**The pressure that gives Lu2Ge2O5 (P-3m1) a chosen band gap**

This entry finds the pressure at which the band gap of Lu2Ge2O5 (P-3m1) reaches 0.67 eV, within 0.01 eV. Calculations with r2SCAN in the unnamed plane-wave code supply each value. Only the settings 0, 1.5, 3, 4.5 and 6 GPa are available for this search.

A first run at 0 GPa returns 0.84 eV. The first result, from a setting at the end of the range, lies above the target. The remaining settings all lie on one side, and the search picks 3 GPa from them. This run returns 0.76 eV.

By a linear estimate from the last two runs, the target lies at about 6.4 GPa. At the nearest setting, 6 GPa, the result is 0.67 eV. The value falls within the tolerance of the target, which ends the search.